Finding the biaxial strain in the (0001) plane at which GaSe (R3m) reaches a set in-plane stress

Calculations with PBE+D3(BJ) in VASP determine at which biaxial strain in the (0001) plane the in-plane stress of GaSe (R3m) reaches 1.153 GPa, to within 0.200 GPa. The accessible settings are limited to -2, -1, +1 and +2 %.

At +2 %, the first run yields 2.010 GPa. The current value is too high, and more stretching needs more tensile stress. This points to -1 % as the next setting. It gives -1.156 GPa. By a linear estimate the target lies at about +1.2 %. The run at +1 %, the nearest setting, gives 1.041 GPa. This is within the tolerance, so the search ends.